Screening crystals of space group P3m1 by maximum zone-centre phonon frequency without LO shift

Among 12 crystals of space group P3m1, we look for one with a maximum zone-centre phonon frequency without LO shift of 647.8 cm⁻¹, to within 20.0 cm⁻¹. Each candidate is calculated in turn with MACE-MPA-0, using MACE.

The following table lists the volume per atom for each candidate, taken from earlier calculations.

| candidate | volume per atom (Å³) |
|---|---|
| Si7GeSnC7 | 12.2 |
| InCuAu | 18.1 |
| Zn2CdHgS4 | 23.3 |
| Zr3Mo3CN5 | 11.4 |
| GaBSbP | 19.9 |
| Al5GaAs3N3 | 16.0 |
| CoNi2Ru | 11.8 |
| TaNbCrC3 | 10.4 |
| LaYTe3 | 35.7 |
| ZnGeO2 | 14.9 |
| SrHfCO | 18.4 |
| Cd3Pb3SeS5 | 31.2 |

In earlier results for crystals of space group P3m1, the volume per atom and the maximum zone-centre phonon frequency without LO shift mostly move in opposite directions: a larger volume per atom tends to come with a lower maximum zone-centre phonon frequency without LO shift. This informs which candidate we take.

We start with InCuAu, which gives 156.6 cm⁻¹. That is too low, so we turn to a crystal with a smaller volume per atom: TaNbCrC3, whose volume per atom is 10.4 Å³. It gives 635.2 cm⁻¹. That matches the target of 647.8 cm⁻¹, so this crystal is the one sought.